The biaxial strain in the (100) plane required for a target in-plane stress in Ga2In2Te3Se (Fmm2)

To locate the biaxial strain in the (100) plane that brings the in-plane stress of Ga2In2Te3Se (Fmm2) to 0.6 GPa (tolerance 0.1 GPa), we carried out a series of r2SCAN calculations with VASP. Calculations are available only at the following settings: -3, -1.5, +1.5 and +3 %.

An initial calculation at +3 % yields 0.9 GPa. It is known that more stretching needs more tensile stress. As the value so far was too high, the search moved to -1.5 %, where the result was -0.6 GPa. Drawing a straight line through the two most recent runs gives an estimate of about +2.1 %. The nearest setting available is +1.5 %, which yields 0.5 GPa. This agrees with the target of 0.6 GPa within the tolerance, and the search ends after three runs.